# Searching among crystals that contain sulfur for a prescribed band gap

Which of 12 crystals that contain sulfur has a band gap of 2.5 eV, within 0.1 eV, is examined here with PBE in GPAW with local orbitals, the band gap being calculated for one candidate at a time. The geometries used here had been obtained beforehand by relaxation with PBEsol. For all candidates the mean atomic mass is available beforehand, as given below.

```
candidate    structure  mean atomic mass (u)
Mg2ZnCdS4           Pm                  44.3
SnPb3TeSe2S       Pmmm                 132.2
TaCu3SeS3          R3m                  68.3
Pb2TeS            R-3m                 143.5
ZrTiS4          P2_1/m                  44.6
SnPb3TeSe2S       Pmm2                 132.2
CdS             P6_3mc                  72.2
CuHg3S4           Pmm2                  99.2
Zn2TeS            P3m1                  72.6
GaInS3             R32                  56.1
MgAg2SnS4          I-4                  60.9
MgZn2S3           Imm2                  41.9
```

Earlier results indicate that, within crystals that contain sulfur, the band gap mostly falls as the mean atomic mass rises: those with a higher mean atomic mass have a smaller band gap. The search was directed on this basis.

1. The first candidate is GaInS3, for which a band gap of 0.4 eV is obtained.
2. The value is too low, and MgZn2S3, having a lower mean atomic mass of 41.9 u, is therefore examined. It gives 2.5 eV.

This crystal meets the target within the tolerance and is thus the one being looked for.